The task is to find, among 9 crystals of space group Fm-3m that contain lead, one whose density of states near the Fermi level equals 0.624 states/eV per atom within 0.010 states/eV per atom. Each candidate is calculated in turn with FLEUR MaX-R8.1 at the PBE level.

The following table gives the mean atomic mass, already known, for every candidate.

<table>
<tr><th>candidate</th><th>mean atomic mass (u)</th></tr>
<tr><td>Fe3Pb</td><td>93.7</td></tr>
<tr><td>GaPb3</td><td>172.8</td></tr>
<tr><td>SnPb3</td><td>185.1</td></tr>
<tr><td>InPb3</td><td>184.1</td></tr>
<tr><td>Li3Pb</td><td>57.0</td></tr>
<tr><td>ZnPb3</td><td>171.7</td></tr>
<tr><td>NbSnPb2O6</td><td>72.2</td></tr>
<tr><td>TlPb3</td><td>206.5</td></tr>
<tr><td>ZnRePb2O6</td><td>76.2</td></tr>
</table>

Earlier results for crystals of space group Fm-3m that contain lead show that a higher mean atomic mass mostly goes with a higher density of states near the Fermi level. This is used to guide the choice of candidates.

Starting with NbSnPb2O6, the result is 0.419 states/eV per atom.

Since the result is too low, a higher mean atomic mass is required. The candidate ZnPb3 (171.7 u) gives 0.488 states/eV per atom.

Too low a value calls for a higher mean atomic mass, and TlPb3, with 206.5 u, is calculated next, yielding 0.617 states/eV per atom.

This crystal is accordingly taken as the one that was looked for, and no further crystals are examined.